# Finding a crystal with a target effective hole mass among crystals that contain zinc

Among 11 crystals that contain zinc, we search for one with an effective hole mass of 1.2 mₑ, within 0.1 mₑ, calculating each candidate in turn with SCAN in VASP 6.6.1. All calculations start from crystal structures that PBE has already relaxed. Earlier work has calculated the minimum direct gap for all candidates. The table lists them.

```
candidate,minimum direct gap (eV)
ZnSiN2 (P3m1),0.940
ZnCd4Te3S2 (R3m),0.385
Zn3SnO4 (P3m1),0.734
Zn5CdSeS5 (P3m1),1.646
ZnSnN2 (Pna2_1),0.333
ZnSiN2 (Pna2_1),3.936
MgZnTe2 (P-4m2),1.858
ZnPb4Te3S2 (Cm),1.427
Mg6ZnSnSe8 (C2/m),1.862
Li6ZnO4 (P4_2/nmc),4.143
Mg2Zn2CdO5 (R3m),1.019
```

The search draws on a trend in earlier results for crystals that contain zinc. Those with a larger minimum direct gap mostly show a larger effective hole mass.

For Zn5CdSeS5, the first candidate, the calculation returns 0.5 mₑ.

Too low. We turn to ZnSiN2 (Pna2_1), whose minimum direct gap is larger at 3.936 eV, and obtain 1.2 mₑ.

ZnSiN2 (Pna2_1) meets the target with 1.2 mₑ, after two runs.